I look for the biaxial strain in the (001) plane at which the minimum direct gap of Ge3PbSe4 (Pm) comes to 1.35 eV, within 0.02 eV, using G0W0@PBE in VASP. The calculations start from structures previously relaxed with r2SCAN+rVV10. Only the settings -1.5, 0, +1.5 and +3 % can be calculated here.

My first run is at 0 % and yields 1.22 eV. Too low so far. Since a single run does not fix the direction, I run at +3 % as well and get 1.34 eV. This falls within the tolerance, so I ended the search.